We want to find, among 9 crystals that contain tellurium, a crystal with an elastic constant C11 of 66 GPa, allowing 1 GPa either way. The elastic constant C11 is calculated for one candidate after another with PET-OMat-S+D3(BJ) in UPET. Earlier calculations give the formation energy for every candidate, as shown in the following table.

```
candidate    structure  formation energy (eV/atom)
Ga7InTe3Se5       P3m1                      -0.419
Cd4TeS3          P-4m2                      -0.580
Zn3TeS2           P3m1                      -0.645
MgCd2Te2Se        P3m1                      -0.576
In2TeS            P3m1                      -0.400
LiInTe2            R3m                      -0.536
AlAgHg2Te4       I-42m                      -0.176
In2TeSe            R3m                      -0.372
Hg5TeSe2S2         R3m                      -0.136
```

Earlier results tell us something helpful about crystals that contain tellurium: those with a higher formation energy mostly have a lower elastic constant C11. We let this guide the search.

1. We start with In2TeSe. The calculation gives 56 GPa.
2. The result is below the target. Following the rule of thumb, we move to a lower formation energy and choose Ga7InTe3Se5 (-0.419 eV/atom), which gives 75 GPa.
3. If the formation energy and the result were linked by a straight line, the target would sit at about -0.397 eV/atom. We choose In2TeS, whose formation energy of -0.400 eV/atom is closest, and get 59 GPa.

The search is now finished, and it has not found the crystal we were after. From the rule behind the search and the values computed so far, the formation energy should fall between -0.419 eV/atom and -0.400 eV/atom. Checking the remaining candidates shows that none of them is in this range. The nearest result came from In2TeS, at 59 GPa.